Calculations with CHGNet 0.3.0 in the chgnet package are used to find the pressure at which KLaSn2O6 (P4/mmm) has a lattice parameter a of 4.0758 Å, within 0.0040 Å. Runs are restricted to 0, 2.5, 5, 7.5 and 10 GPa.

The initial calculation is performed at 0 GPa and yields 4.1027 Å. The value obtained so far is too high. Since pressure usually shortens the lattice parameters, 5 GPa was run next, and 4.0545 Å was obtained.

A linear estimate from the last two runs places the target at about 2.8 GPa. The run is made at 2.5 GPa, the nearest available setting, and gives 4.0780 Å. The tolerance is met, and the search is concluded after three runs.

The runs are summarized in the following table in order of execution.

| pressure (GPa) | a (Å) |
|---|---|
| 0 | 4.1027 |
| 5 | 4.0545 |
| 2.5 | 4.0780 |